For TiO2 (I4_1/amd), the aim is to find the biaxial strain in the (110) plane at which the isotopically pure lattice thermal conductivity at 300 K becomes 6.0 W/(m K), within 0.2 W/(m K). This was done with PBEsol, using VASP. Keep in mind that we can run it at 0, +1.5, +3 and +4.5 %, and at no other setting.

The first run was at 0 %, with a result of 9.8 W/(m K). The first run was at one end of the available settings, and its result came out too high. That leaves only the settings on one side, so the next run used +3 %, which gives 7.4 W/(m K). The linear estimate from the two latest runs is about +4.8 %. At +4.5 %, the nearest setting available, the result was 6.1 W/(m K). This result is close enough to 6.0 W/(m K), so no further runs are needed. The search took three runs in total.